Density across crystals that contain tantalum: search for a target value

I wanted to find which of 12 crystals that contain tantalum has a density of 19.02 g/cm³, within 0.30 g/cm³, calculating the density for one candidate at a time with PBEsol+D3(BJ) in GPAW 26.7.0.

I list the candidates with their mean atomic mass, which was available before the search.

| candidate | structure | mean atomic mass (u) |
|---|---|---|
| TaRu | P4/mmm | 141.01 |
| TaRu | CsCl type | 141.01 |
| BaTaO3 | cubic perovskite | 73.26 |
| Ta3Ru | Fm-3m | 160.98 |
| Ta2N | CdI2 type | 125.30 |
| TaC | rock salt | 96.48 |
| TaN | rock salt | 97.48 |
| Ta2CN | P4/mmm | 96.98 |
| TaS2 | CdI2 type | 81.69 |
| TaN | WC type | 97.48 |
| TaW | Cmmm | 182.39 |
| Ti3Ta | Fm-3m | 81.14 |

I guide the choice by a trend seen in earlier results for crystals that contain tantalum: those with a higher mean atomic mass mostly have a higher density.

Starting candidate: Ta2CN, result 15.34 g/cm³. The result is below the target. Next came TaRu (P4/mmm), with a higher mean atomic mass of 141.01 u, which gave 15.50 g/cm³. To bring the value up, I picked TaW, with a higher mean atomic mass (182.39 u), and got 18.85 g/cm³. This is the crystal the search was meant to find, and no further candidates need checking.